We next determine the share of Mg replaced by Zn that gives MgO (rock salt) a density of 6.6 g/cm³, within 0.2 g/cm³, through a series of SevenNet-0 calculations in SevenNet 0.13.0. Runs are available at 0, 25, 50, 75 and 100 % and at no other settings.

The first run, at 50 %, gives 5.1 g/cm³.

That falls short of the target. To find out which way the setting should move, we ran a second calculation at 0 %, which gives 3.5 g/cm³.

Following a straight line through the two most recent runs, we expect the target around 97 %. At 100 %, the nearest available setting, we obtain 6.6 g/cm³.

This meets the target of 6.6 g/cm³ within the tolerance, which concludes the search.

The table below lists all of the runs described above, in the order in which they were carried out.

| share replaced (%) | density (g/cm³) |
|---|---|
| 50 | 5.1 |
| 0 | 3.5 |
| 100 | 6.6 |